A crystal with a density of 5.1 g/cm³ (tolerance 0.3 g/cm³) is sought among 8 crystals that contain silicon. Each candidate is calculated in turn, using r2SCAN in the unnamed plane-wave code. The mean atomic mass, already known, is listed for each candidate:

| candidate | structure | mean atomic mass (u) |
|---|---|---|
| HfTaSi | Fmmm | 129 |
| Si3Sn | P2_1/m | 51 |
| TaWSi2Ge2 | Cmmm | 94 |
| Zr2RuSi | P6_3/mmc | 78 |
| HfSi5Ge6 | C2 | 63 |
| SiO2 | I-42d | 20 |
| Si3Ge4C | R3m | 48 |
| Y5Si3B | P6_3/mcm | 60 |

For crystals that contain silicon, a higher mean atomic mass has mostly been found together with a higher density in earlier results. The next candidate was selected on this basis.

The search begins with HfTaSi, which gives 12.6 g/cm³. Above target, hence a candidate with a lower mean atomic mass: Y5Si3B (mean atomic mass 60 u) gives 4.4 g/cm³. From a straight line through the latest two points, a mean atomic mass of about 66 u is expected. HfSi5Ge6 (63 u) is calculated next: 4.6 g/cm³. Below target, hence a candidate with a higher mean atomic mass: Zr2RuSi (mean atomic mass 78 u) gives 6.8 g/cm³. Closest result so far: 4.6 g/cm³, for HfSi5Ge6. By the guiding rule and the computed values, the wanted mean atomic mass should fall between 63 u and 78 u. No untried candidate is found there, so the search toward 5.1 g/cm³ is closed after four runs.